At which share of N replaced by C does the lattice parameter c of Zr7HfN8 (C2/m) come to 5.705 Å, within 0.008 Å? We run r2SCAN calculations in VASP 6.6.1 to find out. We restrict the search to 0, 37.5, 62.5, 75 and 100 %, since the setup allows runs at these settings only.

Our first run uses 37.5 % and returns 5.662 Å.
We are below the target, but one result cannot show the direction. A second run at 62.5 % gives 5.700 Å.
The result matches 5.705 Å within the tolerance, and the search stops after two runs.